### The maximum zone-centre phonon frequency without LO shift of crystals of three elements and a search for a set value

Among 12 crystals of three elements, we search for a maximum zone-centre phonon frequency without LO shift of 533.1 cm⁻¹, with a tolerance of 20.0 cm⁻¹. The maximum zone-centre phonon frequency without LO shift is calculated for one candidate after another, with PET-MAD-S 1.6 in UPET 0.3.1. The following table gives the bulk modulus of every candidate, taken from earlier calculations.

```
candidate	structure	bulk modulus (GPa)
MoTe2O9	Cmmm	161
W2MoN3	P-62c	326
NaCdP	P6_3mc	32
Nb5CN4	R-3m	272
TaNbC2	P-3m1	240
Ga5GePb2	P3m1	49
HfTiAl4	F-43m	110
GeSn2Pb	Pmm2	42
Na6BiAs	P-6m2	20
Hg5SeS4	I-4m2	52
HfVSi2	Pmmm	137
In3B5As8	Pm	29
```

I used a trend from earlier results for crystals of three elements. In these, a higher bulk modulus mostly comes with a higher maximum zone-centre phonon frequency without LO shift.

For GeSn2Pb, the first candidate, we get 207.2 cm⁻¹. The result is below the target. The next candidate should have a higher bulk modulus. We choose MoTe2O9, at 161 GPa. It gives 936.0 cm⁻¹. The last two results give a linear estimate of about 95 GPa for the bulk modulus. Among those left, HfTiAl4 is nearest, at 110 GPa. It gives 531.2 cm⁻¹. This is within the tolerance. So this crystal is the one, found after three runs.